Screening crystals of space group C2/m for a chosen mean nearest-neighbour distance

The search covers 11 crystals of space group C2/m, with a mean nearest-neighbour distance of 1.7957 Å, within 0.0400 Å, as the aim. One candidate at a time is calculated with PBE+D3(BJ) in CP2K. Already known for each candidate is the mean atomic mass, listed as follows.

```
candidate  mean atomic mass (u)
Se                           79
AlInO3                       38
Li2CdGeO4                    33
Al2O3                        20
InCuF4                       42
HgBiO2                      110
Mg2P2O7                      20
Lu2AlGaO6                    54
MgZnH4O4                     16
Sr2SnPbO6                    60
K4AgAuBi2                   110
```

In crystals of space group C2/m, as earlier results show, the mean nearest-neighbour distance mostly rises with the mean atomic mass, being larger where the mean atomic mass is higher, and the choice follows this. The first candidate is Lu2AlGaO6, with a mean nearest-neighbour distance of 1.9875 Å. Since the result lies above the target, the next candidate should have a lower mean atomic mass. The choice is InCuF4 (42 u), giving 2.0919 Å. Against expectation from the mean atomic mass, the result for InCuF4 lies further from the target. Further candidates follow. Since the result is too high, Al2O3 is taken next, with its lower mean atomic mass of 20 u. It gives 1.7921 Å. This is the crystal in question, and no further candidates need be examined.